**Locating the biaxial strain in the (10-10) plane that gives BaTiO3 (R3m) a chosen mean nearest-neighbour distance**

Target: a mean nearest-neighbour distance of 2.0723 Å for BaTiO3 (R3m), within 0.0008 Å. The setting varied is biaxial strain in the (10-10) plane, and each run uses CHGNet 0.3.0+D3(BJ) in the chgnet package. The choice of setting is confined to -1.6, -0.8, 0, +0.8 and +1.6 %.

The first run, at 0 %, gives 2.0646 Å. The result falls short of the target. To find the direction, a second run is made at +1.6 %, which gives 2.0577 Å. The straight line through the two most recent runs meets the target at about −1.79 %. At −1.6 %, the nearest setting, the result is 2.0727 Å. This is within the tolerance, so the search ends.

The table below gives every run, in chronological order.

\begin{tabular}{lr}
\hline
strain (\%) & mean nearest-neighbour distance (Å) \\
\hline
0 & 2.0646 \\
1.6 & 2.0577 \\
-1.6 & 2.0727 \\
\hline
\end{tabular}